**Tuning the density of AlAgS2 (I-42d) through the pressure**

To find the pressure at which AlAgS2 (I-42d) attains a density of 4.035 g/cm³, within 0.008 g/cm³, we performed a series of vdW-DF-cx calculations with SIESTA 5.4.2. Since runs are possible only at 0, 1, 2 and 3 GPa, the answer is restricted to these values.

The first calculation, at 0 GPa, gives 3.871 g/cm³.

It is known that pressure raises the density. As the current result was too low, this pointed to 1 GPa as the next setting, and the run there gave 3.927 g/cm³.

Drawing a straight line through the last two points suggests that the target is reached at roughly 2.9 GPa. At the nearest available setting, 3 GPa, the calculation yields 4.032 g/cm³.

This is close enough to the target of 4.035 g/cm³ to fall within the tolerance, which ended the search.